We next determine the strain along [110] under uniaxial stress that gives ScInN2 (P4/mmm) a transverse strain of 0.203 %, within 0.030 %, through a series of PBEsol calculations in VASP. Runs are available at -1, -0.5, +0.5 and +1 % and at no other settings.

The first run, at +0.5 %, gives −0.137 %. The value so far is too low. Since a crystal that is stretched in one direction usually shrinks across it, the next run moved to −1 %, which gave 0.289 %. A straight line through the last two runs reaches the target at about −0.70 %. The nearest available setting is −0.5 %, which gives 0.143 %. The search ends without a match. Settings −1 % and −0.5 % are neighbours, and their results bracket the target of 0.203 % without either falling within the tolerance. The closest is −0.5 %, with 0.143 %. Interpolating linearly between them puts the target at roughly −0.71 %.